## Tuning the minimum direct gap of Si5Ge (P-3m1) by varying the strain along [0001] under uniaxial stress

In this example, the strain along [0001] under uniaxial stress is sought at which the minimum direct gap of Si5Ge (P-3m1) reaches 1.23 eV, within 0.01 eV. The question is answered by calculations with r2SCAN in GPAW 26.7.0. It should be kept in mind that runs are possible at -2, -1, 0, +1 and +2 % and at no other settings.

A value of 1.40 eV is found in the first run, which is made at 0 %. This value is too high. From a single run it cannot be told in which direction to go, so a second run is made at +2 %. It gives 1.46 eV. The last step went in the wrong direction, so the next run is made on the other side, at −1 %. It gives 1.35 eV. The value has moved towards the target, but not far enough. So the setting is moved further in the same direction, to −2 %, where 1.23 eV is obtained. This is within the tolerance, so the search is complete.